Which of 13 crystals of space group R-3 has a maximum zone-centre phonon frequency without LO shift of 563 cm⁻¹, within 30 cm⁻¹? You calculate the maximum zone-centre phonon frequency without LO shift for one candidate at a time with PET-OMat-S in UPET.

We start from known values. The next table gives the mean nearest-neighbour distance of each candidate from earlier work.

```
candidate  mean nearest-neighbour distance (Å)
Sr2LaFeO6                                2.087
Hf3CN                                    2.253
Ba2TaSbS6                                2.618
CrFeO3                                   1.985
Ti3CN                                    2.096
Cu5AgSn6                                 2.642
FeNi3S8                                  2.185
BaMoB2O6                                 1.591
LiCuPO4                                  1.667
NbAl10Co                                 2.706
Li2TaSbO6                                1.981
FeCoO3                                   1.933
Zr3CN                                    2.281
```

Past results for crystals of space group R-3 guide the search. In these crystals a larger mean nearest-neighbour distance mostly means a lower maximum zone-centre phonon frequency without LO shift. For LiCuPO4, the first candidate, you obtain 1147 cm⁻¹. The result lies above the target. You move to a larger mean nearest-neighbour distance and pick Zr3CN (2.281 Å), which yields 544 cm⁻¹. The value is close enough to 563 cm⁻¹, so this crystal is the answer.